# Finding the biaxial strain in the (001) plane that gives MgCd2HgSe4 (I-42m) a wanted volume per atom

Using OFR2 in VASP, we look for the biaxial strain in the (001) plane at which the volume per atom of MgCd2HgSe4 (I-42m) comes to 27.3 Å³, with a tolerance of 0.1 Å³. For this question, the available settings are -2.4, -1.2, 0, +1.2 and +2.4 %, and we cannot compute any values in between.

We begin with a run at -1.2 %, which gives 27.6 Å³.

The current value is too high, and stretching a crystal usually gives it more volume. The next setting is therefore -2.4 %. It returns 27.3 Å³. This lies within the tolerance of the target, so the search ends after two runs.